## Crystals that contain cadmium screened by mean nearest-neighbour distance

This search goes through 12 crystals that contain cadmium to find a mean nearest-neighbour distance of 1.948 Å, within 0.030 Å. One candidate is calculated at a time, using PBEsol in VASP 6.6.1. The candidates and their known mean atomic masses are as follows.

| candidate | mean atomic mass (u) |
|---|---|
| CdHg3Te4 (P-43m) | 153.07 |
| Cd2BrCl3 (P-6m2) | 68.51 |
| CdPbS2 (Pmn2_1) | 95.93 |
| CdPb3F8 (Pm-3m) | 73.83 |
| ZnCdRh4O8 (F-43m) | 51.24 |
| K4CdAs2 (R-3m) | 59.81 |
| AlCd2AgSe4 (I-42m) | 84.44 |
| MgAl3GaCdO8 (R3m) | 29.67 |
| CdNi2O4 (I4_1/amd) | 41.97 |
| ZnCdSn4O10 (Amm2) | 50.79 |
| CaZn5CdNi5 (P3m1) | 64.40 |
| MgCdSi4Sn2O12 (C2) | 33.92 |

In crystals that contain cadmium, as earlier results show, the mean nearest-neighbour distance mostly rises with the mean atomic mass: a higher mean atomic mass goes with a larger mean nearest-neighbour distance. This guides the search.

The first calculation, for CdHg3Te4, gives 2.818 Å.

That is too high, so the next candidate has a lower mean atomic mass: CdPb3F8, with 73.83 u. It gives 2.425 Å.

Too high. The search moves to a lower mean atomic mass and takes MgCdSi4Sn2O12 (33.92 u). Its result is 1.749 Å.

Joining the last two results by a straight line suggests a mean atomic mass of about 45.67 u. CdNi2O4, at 41.97 u, is the nearest remaining candidate and gives 1.966 Å.

The result meets the target value 1.948 Å. This crystal is the one sought, found after four runs.